The question for SiGe (Imm2) is at which biaxial strain in the (100) plane its band gap reaches 0.860 eV, within 0.020 eV. We answer it with HSE06@PBE calculations in GPAW 26.7.0. Structural relaxation was done separately and earlier, with PBEsol. The settings available for runs are -2.25, -1.5, -0.75 and 0 %, and only those.

First up is 0 %, giving 1.053 eV. Too high at the very first setting, which was already at the edge of the range. So the search can only continue on one side, and -0.75 % is the next stop. It returns 0.965 eV. The straight line through the two most recent runs hits the target around -1.64 %. At -1.5 %, the nearest available setting, we get 0.855 eV. Close enough to the target of 0.860 eV, so we are done after three runs.